The question taken up next concerns Na2Sb2TeSe3 (Pm): which biaxial strain in the (001) plane gives it a band gap of 0.66 eV, to within 0.01 eV? It is settled by calculations with PBEsol in VASP. Calculations are available at -3, -2, -1 and 0 % and at no other settings.

The first run, at 0 %, gives 0.61 eV. The first run was placed at one end of the range of settings, and its result came out too low. Only settings on one side are left to try, so the search moves to -1 %, which gives 0.66 eV. The target of 0.66 eV is thereby met within the tolerance, after two runs in all.